Search among 12 crystals that contain iodine for a volume per atom of 35.24 Å³ within 1.00 Å³, calculating one candidate at a time with PET-OMAD-S in UPET.

Mean atomic mass, already known, for each candidate:

| candidate | mean atomic mass (u) |
|---|---|
| Na6CdI8 (Fm-3m) | 84.4 |
| RbPbI2Br (P4/mmm) | 125.3 |
| RbAu3IN (P3m1) | 136.2 |
| KNa3I4 (Pm-3m) | 77.0 |
| Na2IBr (P4/mmm) | 63.2 |
| Zn6P3I2Br (P31m) | 68.2 |
| CsRbTiI3Br3 (C2) | 98.5 |
| Cu2IN (C2) | 67.0 |
| CsIO3 (R3m) | 61.6 |
| TlBiI4 (Cmmm) | 153.5 |
| SrLi4Se2I2 (P4/mmm) | 58.6 |
| Cs2SnI6 (Fm-3m) | 127.3 |

In earlier results for crystals that contain iodine, the volume per atom is mostly larger when the mean atomic mass is higher. This is used to pick candidates. First candidate: Na2IBr, volume per atom 29.70 Å³. The value lies below the target, and a candidate with a higher mean atomic mass is taken: Na6CdI8 (84.4 u), which gives 34.77 Å³. This crystal meets the target of 35.24 Å³ within tolerance. Search ends.